This entry seeks the biaxial strain in the (001) plane at which MgGa2Se2S2 (C2) has a density of 3.639 g/cm³. A deviation of 0.005 g/cm³ is accepted. The runs use PBE in CP2K 2026.2. Only the settings 0, +0.75, +1.5 and +2.25 % are available for runs.

The search starts at +2.25 %. The value there is 3.602 g/cm³. The result up to now is too low. The relevant fact is that stretching a crystal usually lowers its density. This points toward +1.5 %. At +1.5 % the value is 3.640 g/cm³. The run at +1.5 % gives 3.640 g/cm³. This is close enough to 3.639 g/cm³. In total, two runs were needed.